So for SrCaCu2O4 (I4/mmm), we're looking for the biaxial strain in the (001) plane where the density comes out at 5.10 g/cm³, within 0.01 g/cm³. The runs are PW91, done in VASP 6.6.1. We can't pick any setting we like. We can run at -1, -0.5, 0, +0.5 and +1 %, and only there.

At 0 %, the result is 5.14 g/cm³. That's our starting point.
The last value was too high. We know stretching a crystal usually lowers its density. That tells us the side to search. +0.5 % is next, and it gives 5.10 g/cm³.
That is close enough to 5.10 g/cm³. The search is done after two runs.